**Finding a crystal with a wanted lattice parameter a among crystals of space group Pm-3m that contain boron**

Using LDA in CP2K, I calculated the lattice parameter a for one candidate at a time, to find which of 8 crystals of space group Pm-3m that contain boron reaches 4.538 Å within 0.020 Å.

Each candidate's mean atomic mass, known in advance, is given below:

| candidate | mean atomic mass (u) |
|---|---|
| Sc3SnB | 52.9 |
| MgNi3B | 42.2 |
| CaB6 | 15.0 |
| Sc3PbB | 70.6 |
| Sc3InB | 52.1 |
| YB6 | 22.0 |
| Sc3BBi | 70.9 |
| LaB6 | 29.1 |

The search was guided by a trend seen in earlier results for crystals of space group Pm-3m that contain boron, namely that a higher mean atomic mass mostly comes with a larger lattice parameter a.

The search began with MgNi3B, which gave 3.777 Å. To bring the value up, the next crystal needed a higher mean atomic mass. I took Sc3BBi, with 70.9 u, and the result was 4.573 Å. From a linear estimate through the last two results, a mean atomic mass of about 69.6 u would be needed. The nearest candidate left was Sc3PbB, at 70.6 u, giving 4.570 Å. As the value was too high, I moved to Sc3SnB, whose mean atomic mass of 52.9 u is lower. It gave 4.550 Å. This is the crystal I was looking for, so the search ends here.